**Hunting through films that contain oxygen for a target ionisation energy**

Which of 14 films that contain oxygen has an ionisation energy of 9.46 eV, within 0.20 eV? I calculated the ionisation energy with HISS in the unnamed plane-wave code, one candidate at a time. The geometries were relaxed beforehand, using HSE06. Before choosing, it helps to look at the band gap of the candidates, which earlier calculations have already supplied. The table below gathers them.

```
candidate,crystal structure,film,band gap (eV)
Ba2CuP2O8(001),C2/m,13.2 Å,4.72
K2Ge2Pb2O7(10-10),P-3,10.0 Å,4.02
Sr2SnO4(110),Cmce,5.2 Å,4.32
CaO2(010),C2/c,8.9 Å,3.87
Y2ZnNiO6(11-20),R-3,5.4 Å,2.60
ZnMoO4(110),P2/c,3.6 Å,5.70
GeO2(10-11),P3_121,6.9 Å,4.33
BaY2NiO5(100),Immm,7.5 Å,3.95
SrCa4O5(010),C2/m,6.8 Å,3.85
SrTa2O6(11-20),P-31m,5.3 Å,6.71
Zn2GaNO2(100),Cmc2_1,4.8 Å,3.75
CaWO4(101),I4_1/a,14.2 Å,6.69
Ba3ZnN2O(110),P4/mmm,5.7 Å,1.64
Bi2SO2(001),Pnnm,5.7 Å,1.27
```

In earlier results for films that contain oxygen, a larger band gap is mostly paired with a higher ionisation energy. I used that pattern to decide which candidate to try.

The first candidate is Zn2GaNO2(100), and its ionisation energy comes out as 6.55 eV. The value is too low, so the next candidate has a larger band gap: ZnMoO4(110), at 5.70 eV, giving 9.41 eV. That meets the target of 9.46 eV, so this crystal is the one.